### Tuning the band gap of PtSeS (single layer) by biaxial strain in its plane

Search for the biaxial strain in its plane that brings the band gap of PtSeS (single layer) to 1.300 eV, within 0.009 eV. The values are calculated with LDA in GPAW 26.7.0. Runs can be made only at 0, +1, +2 and +3 %. Settings in between cannot be run.

First run: 0 %, giving 1.410 eV. The first run used a setting at one end of the range. Its result was too high. Only settings on one side remain. The next run uses +1 % and gives 1.360 eV.

Draw a straight line through the last two results. It meets the target at roughly +2.2 %. Next run: +2 %, giving 1.300 eV. That meets the tolerance, and the search stops after three runs.